Here the search is over 9 crystals that contain silver for a bulk modulus of 79 GPa, allowing 3 GPa. The calculations are done one at a time with PET-OMat-S in UPET 0.3.1. From earlier calculations, the volume per atom of each candidate is already known:

```
candidate   structure  volume per atom (Å³)
HfTiAg3          P4mm                18.182
Cd2Cu3AgI8         C2                35.618
Cu3Ag3GeSn       Pmm2                16.331
Cu2AgPt          R-3m                14.379
TiAgGe          P-62m                17.018
Al9CuAg2       P4/mmm                16.282
ThAg2          P6/mmm                23.229
TaCo2Ag        P4/mmm                13.656
Co3NiCu3Ag      P-6m2                12.097
```

In crystals that contain silver, the volume per atom and bulk modulus have tended to move in opposite directions in earlier results: a larger volume per atom mostly means a lower bulk modulus. That guides the search.

1. Starting with Cd2Cu3AgI8, the calculated bulk modulus is 15 GPa.
2. Too low, so the next choice is ThAg2, whose volume per atom is smaller at 23.229 Å³. The result is 81 GPa.

This crystal matches the target within tolerance, which ends the search.